# Searching crystals of space group Pm that contain sulfur for a target minimum direct gap

The aim is to find, among 12 crystals of space group Pm that contain sulfur, one with a minimum direct gap of 1.38 eV to within 0.03 eV. I compute the minimum direct gap for one candidate at a time using PBE+D3(BJ) in VASP. The table gives the volume per atom of every candidate, as obtained in earlier calculations.

| candidate | volume per atom (Å³) |
|---|---|
| PtSn3Se3S5 | 22.29 |
| ZrHfSeS3 | 22.40 |
| Zr4SeS7 | 22.49 |
| Al8Te2Se5S | 25.80 |
| Zr4Se3S5 | 22.68 |
| Ga8Te2Se5S | 25.65 |
| Mo4Te5S3 | 21.64 |
| W4Se7S | 19.57 |
| In8Te2Se5S | 30.74 |
| TaReS4 | 17.61 |
| WMo3Te2Se3S3 | 19.95 |
| Mo4TeSe4S3 | 19.27 |

For crystals of space group Pm that contain sulfur, earlier results indicate that the minimum direct gap is mostly smaller where the volume per atom is larger. This guides my choice. I begin with Zr4SeS7 and find a minimum direct gap of 0.69 eV. With the result below the target, I move to TaReS4, whose volume per atom of 17.61 Å³ is smaller. The calculation gives 1.38 eV. The calculation for TaReS4 gives 1.38 eV and thus meets the target. In total, I needed two runs.